Crystals of three elements and their phonon-limited resistivities at 300 K: finding the one we needed

We had 11 crystals of three elements and wanted one with a phonon-limited resistivity at 300 K of 17 μΩ cm, give or take 1 μΩ cm. Each candidate took its own PBEsol calculation in the unnamed plane-wave code, one after the other.

From earlier calculations we already had the Drude plasma energy of each candidate, listed below.

```
candidate,structure,Drude plasma energy (eV)
V3WSi2,Fmm2,3.58
NiW2B2,Immm,3.48
AlCu2Ag,P-3m1,7.28
Al3CoNi2,P-3m1,5.62
Pt2RhIr,P3m1,6.70
ZrTiSi4,Amm2,2.92
GaMo2C,R3m,5.10
TiIr2W,P4/mmm,6.55
ZrTaAl2,P4/mmm,5.32
Ta2AlCu,P4/mmm,4.89
PtRhMo2,Pmm2,5.90
```

Earlier work on crystals of three elements had shown that a higher Drude plasma energy mostly meant a lower phonon-limited resistivity at 300 K, so we chose accordingly. Our first calculation was for Pt2RhIr and gave a phonon-limited resistivity at 300 K of 13 μΩ cm. That was too low, so the next crystal had a lower Drude plasma energy. It was PtRhMo2, with 5.90 eV, and it gave 10 μΩ cm. The result for PtRhMo2 moved away from the target, against the rule of thumb, so Drude plasma energy was not all that mattered. We went on with the search. With the result below the target, we chose ZrTaAl2, which had a lower Drude plasma energy at 5.32 eV, and got 17 μΩ cm. So this crystal was the one, and the search ended.